# Which pressure gives Tl3AsS3 (R3m) the wanted lattice parameter a?

Here I looked for the pressure that gives Tl3AsS3 (R3m) a lattice parameter a of 9.366 Å, allowing a deviation of 0.009 Å. All runs used PET-OMAD-S in UPET. One thing to be aware of is that the setting cannot be varied freely. Runs are possible at 0, 0.5, 1 and 1.5 GPa and at no other values.

Starting at 0 GPa, the value is 9.486 Å. The current result is too high, and pressure usually shortens the lattice parameters. Putting those two together, the next setting to try was 0.5 GPa. It gave 9.420 Å.

Drawing a straight line through the last two results puts the target at roughly 0.91 GPa. The closest setting I could use is 1 GPa, and it gives 9.364 Å. This is close enough to the target of 9.366 Å, and the search ends after three runs.